The question for MgO (rock salt) is at which strain along [111] under uniaxial stress its minimum direct gap reaches 7.38 eV, within 0.02 eV. We are answering it with G0W0@LDA calculations in ABINIT 10.8.3. All geometries come from an earlier relaxation with PBEsol. For now, the set of settings we can run is limited to 0, +1, +2 and +3 %.

We started at 0 % and got 7.51 eV.

A value that is too high from the very end of the range narrows things down to one side. Our next run therefore used +1 %, and it returned 7.39 eV. This is close enough to the target of 7.38 eV, and we stop after two runs.